# A search among crystals of space group Pmmm for a given density

This search covers 10 crystals of space group Pmmm. We seek a density of 9.97 g/cm³ within 0.20 g/cm³. Each candidate is calculated in turn with PBEsol in the unnamed code. The table lists the mean atomic mass of each candidate, which is already known.

```
candidate    mean atomic mass (u)
Ti3VSi2Ge2                     49
ZrTiO4                         34
CuAuPd4Sn2                    115
Ge6Te3SeS2                     80
Sn6Te3SeS2                    103
Ti3WSi2Ge2                     66
Pb6Te3SeS2                    147
Ti3NbSi2Ge2                    55
Ti3TaSi2Ge2                    66
TiNbAl12W2                     52
```

Among crystals of space group Pmmm, those with a higher mean atomic mass mostly have a higher density, according to earlier results. The search uses this trend.

1. First, CuAuPd4Sn2: the density is 12.11 g/cm³.
2. This is too high, so a crystal with a lower mean atomic mass is next: Ge6Te3SeS2, with 80 u. It gives 5.78 g/cm³.
3. A linear estimate from the last two results points to a mean atomic mass near 103 u. The closest remaining candidate is Sn6Te3SeS2 (103 u). Its result is 6.10 g/cm³.

The search ended without a match. The results so far and the search rule place the wanted mean atomic mass between 103 u and 115 u. No untried candidate falls in that range. The closest result was that of CuAuPd4Sn2, at 12.11 g/cm³.